Calculations with SevenNet-0 (SevenNet) were run on one candidate after the other to find which of 10 crystals of space group Cm has a Debye temperature of 298.97 K, with a tolerance of 8.00 K. Each candidate's mean atomic mass, known before the search, is shown below.

<table>
<tr><th>candidate</th><th>mean atomic mass (u)</th></tr>
<tr><td>VMoH</td><td>49.30</td></tr>
<tr><td>Mg5Se2S3</td><td>37.56</td></tr>
<tr><td>Al3Co2Ag</td><td>51.11</td></tr>
<tr><td>CuAgSi4As6</td><td>61.11</td></tr>
<tr><td>Al12Sb2AsP9</td><td>38.37</td></tr>
<tr><td>TiSiN2O</td><td>23.99</td></tr>
<tr><td>AlGa2In3N6</td><td>49.58</td></tr>
<tr><td>ScAlGaInO6</td><td>35.25</td></tr>
<tr><td>Mg2Zn3CdO6</td><td>37.76</td></tr>
<tr><td>TaBi2SbO8</td><td>70.72</td></tr>
</table>

For crystals of space group Cm, earlier results indicate that the Debye temperature is mostly lower where the mean atomic mass is higher. This relation was used to choose candidates. First in line is Al12Sb2AsP9, yielding 392.64 K. The value lies above the target. The search therefore moves to VMoH, whose mean atomic mass of 49.30 u is higher, and obtains 300.16 K. This matches 298.97 K within the tolerance, and the search ends with this crystal.